# Finding the pressure that gives Al3B5As8 (Pm) the wanted lattice parameter c

At which pressure does the lattice parameter c of Al3B5As8 (Pm) come to 12.7008 Å, within 0.0100 Å? We answer this with calculations using PBE+D3(BJ) in the unnamed code. Calculations were possible only at 0, 1.5, 3 and 6 GPa.

At 0 GPa, the first calculation gives 12.7701 Å. The value so far is too high. Since pressure usually shortens the lattice parameters, the next setting should lie on the side that corrects this, so we try 3 GPa, which gives 12.6467 Å. Going by a straight line through the last two runs, the target lies at about 1.7 GPa. So the next run is at 1.5 GPa, the nearest possible setting, which gives 12.7013 Å. With this result inside the tolerance, we can stop the search.